## Biaxial strain in the (001) plane as a route to a target in-plane stress in Hf8C3N3 (C2/m)

This search looks for the biaxial strain in the (001) plane at which the in-plane stress of Hf8C3N3 (C2/m) equals 8.261 GPa, to within 0.800 GPa. All runs are done with PET-OMAD-S in UPET 0.3.1. A run can be set up at -2, -1, +1 and +2 %, but not at any other setting.

The first setting is −1 %, and it gives −4.346 GPa. So far the result is too low. It is known that more stretching needs more tensile stress. This points to +1 % as the next setting, which gives 4.021 GPa.

A linear estimate from the last two runs points to about +2.0 %. The closest setting on offer is +2 %. It gives 7.761 GPa. This is within the tolerance. The search is complete.